## Target minimum direct gap for Ba2GeO4 (I4/mmm): a search over strain along [001] under uniaxial stress

The question addressed is which strain along [001] under uniaxial stress gives Ba2GeO4 (I4/mmm) a minimum direct gap of 2.884 eV to within 0.010 eV. The answer comes from a series of PBEsol calculations in Quantum ESPRESSO 7.5. The available settings are -1, 0, +1 and +2 %, and runs at any other setting are not possible.

The search begins at 0 %, where the calculation gives 2.917 eV.

As the result is too high and the direction of change is not yet known, the workflow tries +2 % next and obtains 2.792 eV.

The results at 0 % and +2 % lie on opposite sides of the target. The run at +1 %, placed between them, returns 2.853 eV.

The search ends without a setting that satisfies the tolerance. Its best result comes from +1 %, at 2.853 eV. Since the target of 2.884 eV falls between the values for the adjacent settings 0 % and +1 %, a linear estimate between them puts the matching setting near +0.5 %.

Each run mentioned above appears in the table below, listed in the order of execution.

| strain (%) | minimum direct gap (eV) |
|---|---|
| 0 | 2.917 |
| 2 | 2.792 |
| 1 | 2.853 |